Using VASP with PBE, runs for MgGeN2 (R-3m) at different values of biaxial strain in the (0001) plane are made until the birefringence comes within 0.01 of -0.15. Before these calculations, all crystal structures had been relaxed with PBEsol. We can run at -2, -1, 0, +1 and +2 %, with nothing in between.

First run at −1 %: -0.18. The value lies below the target. Since one run cannot tell which direction helps, a second is made at 0 %, with -0.20. A straight line through the last two runs reaches the target near −2.5 %. The nearest available setting is −2 %, which gives -0.15. That is within tolerance, so the search stops here.